**Tuning the volume per atom of Mg2TiGeO6 (R3) by strain along [0001] under uniaxial stress**

For Mg2TiGeO6 (R3), we search for the strain along [0001] under uniaxial stress that gives a volume per atom of 10.081 Å³ within 0.006 Å³. The runs use MACE-MPA-0+D3(BJ) in MACE. Calculations are available only at -1, -0.5, 0, +0.5 and +1 %.

A first run at +0.5 % yields 10.146 Å³. Because stretching a crystal usually gives it more volume, a result that is too high points to 0 %. That setting gives 10.114 Å³. Drawing a straight line through the last two results points to about −0.52 %. At the nearest setting, −0.5 %, the result is 10.082 Å³. The tolerance is met, and the search ends here.

All runs described above are listed below in order.

| strain (%) | volume per atom (Å³) |
|---|---|
| 0.5 | 10.146 |
| 0 | 10.114 |
| −0.5 | 10.082 |